Our aim was to locate the pressure at which ZnSiN2 (R-3m) has a lattice parameter c of 14.7341 Å, allowing a deviation of 0.0070 Å, and we did this through a series of PET-OMat-S+D3(BJ) calculations in UPET 0.3.1. The set of settings we were able to run comprises 0, 2, 4, 6 and 8 GPa and nothing else.

We began at 2 GPa and obtained 14.8106 Å.
Since pressure usually shortens the lattice parameters, and the value found so far was too high, the search shifted to 4 GPa, where the result was 14.7742 Å.
From a linear estimate based on the last two runs we expected the target at about 6.2 GPa, so we ran at 6 GPa, the closest setting available, and obtained 14.7382 Å.
The result matches the target of 14.7341 Å within the tolerance, and with three runs made the search was finished.